In4Se3S (P3m1): adjusting biaxial strain in the (0001) plane to reach a set strain normal to the plane

The question was at which biaxial strain in the (0001) plane the strain normal to the plane of In4Se3S (P3m1) reaches 0.9 %, within 0.2 %. We answered it with LDA calculations in CP2K 2026.2. Only the settings -2, -1, +1 and +2 % were available for the runs.

The first run, at +1 %, gave -0.9 %. Because a crystal that is stretched in a plane usually gets thinner across it and the last result was too low, the next setting followed directly: -2 %. Its run gave 1.8 %. Drawing a straight line through the last two results put the target near -1.0 %. The closest setting we could use was -1 %. It gave 0.9 %. The value was within the tolerance, so we stopped after three runs.